This section determines, by PBE calculations in Quantum ESPRESSO 7.5, the biaxial strain in the (001) plane that brings the minimum direct gap of InP3O9 (Cc) to 4.483 eV with a tolerance of 0.004 eV. It should be borne in mind that the workflow permits runs at -1.5, -1, -0.5 and 0 % alone.

At 0 %, the starting point, the result is 4.402 eV.

The first run was made at one end of the range of settings, and its value came out too low. Only settings on one side of it therefore remain, so −1 % was run next, giving 4.460 eV.

On a linear estimate from the two most recent runs, the target lies near −1.40 %. A run at −1.5 %, the nearest available setting, gives 4.483 eV.

The target is reached to within tolerance, and the search ends.